To find which of 12 tin-doped crystals reaches a substitution energy of 2.3 eV within 0.1 eV, the candidates are calculated one by one with SevenNet-0+D3(BJ) in SevenNet.

The table below lists the change in volume per atom of each candidate, taken from earlier calculations.

| candidate | crystal structure | defect | change in volume (%) |
|---|---|---|---|
| In3SbAs2 | I-4m2 | Sn-doped, cell of 30 atoms | -0.1 |
| Al2AsP | R3m | Sn-doped, +1.2% biaxial strain in the (0001) plane, cell of 28 atoms | 0.9 |
| Sc2InN3 | P-3m1 | Sn-doped, cell of 36 atoms | 0.1 |
| LaSc2AlO6 | R3 | Sn-doped, cell of 40 atoms | 1.9 |
| MgZnO2 | P-4m2 | Sn-doped, cell of 32 atoms | 3.3 |
| Al2GaInO6 | R3 | Sn-doped, cell of 40 atoms | 0.1 |
| Sb4SeS5 | Cm | Sn-doped, cell of 30 atoms | 0.1 |
| Al6Sb2As3P | Cm | Sn-doped, cell of 24 atoms | 1.9 |
| Al4As3P | P-43m | Sn-doped, cell of 32 atoms | 1.2 |
| MgAl2C2 | P-3m1 | Sn-doped, cell of 30 atoms | 2.6 |
| Al2Ga3As5 | R3m | Sn-doped, cell of 30 atoms | 1.4 |
| Ga2TeSe | R3m | Sn-doped, cell of 28 atoms | 1.2 |

As earlier results for tin-doped crystals show, those with a larger change in volume per atom tend to have a higher substitution energy, which serves as a guide in choosing candidates. A first calculation for Sn-doped Al6Sb2As3P yields 1.5 eV. Since the value is too low, a crystal with a larger change in volume per atom is chosen next. This is Sn-doped MgAl2C2, with 2.6 %, and it gives 2.2 eV. Here the tolerance is met, and this crystal is the one that was looked for.